Target: mean nearest-neighbour distance of TaCo2 (cubic Laves) equal to 2.5105 Å, tolerance 0.0010 Å. Variable: strain along [001] under uniaxial stress. Method: EAM. Program: LAMMPS. Runs are available only at the following settings: 0, +1.2, +2.4 and +3.6 %.

Run 1, at 0 %: 2.5375 Å. Run 1 was made at an extreme setting, and its result was too high. The search therefore continues on one side only, with +2.4 %. Result: 2.5189 Å.

A straight line through the last two runs reaches the target at about +3.5 %. The nearest available setting is +3.6 %, which gives 2.5101 Å. The result agrees with the target of 2.5105 Å within the tolerance. The search is complete after three runs.